Finding a target volume per atom among crystals of space group I4/mcm

The target is a volume per atom of 18.0 Å³, with a tolerance of 0.4 Å³, among 11 crystals of space group I4/mcm. Each candidate is calculated separately with PBE in VASP 6.6.1.

The table below gives the known mean atomic mass of each candidate.

```
candidate  mean atomic mass (u)
TiBrF3                       37
Sc2Ta                        90
Ga2O                         52
Al2Cu                        39
Na4TiO3                      23
Tl2B                        140
SiGe2                        58
PdSn2Se5                     92
BAs                          43
GaBiSe3                     103
SrBe2                        35
```

The choice follows a trend seen in earlier results for crystals of space group I4/mcm: those with a higher mean atomic mass mostly have a larger volume per atom as well. Starting with Sc2Ta, the calculated volume per atom is 22.8 Å³. To bring the value down, the next candidate has a lower mean atomic mass: Ga2O (52 u). The result is 14.8 Å³. The straight line through the two most recent results crosses the target at a mean atomic mass of about 67 u. SiGe2, at 58 u, is the closest candidate left and gives 18.3 Å³. That result is within the tolerance of the target, so this is the crystal the search was after.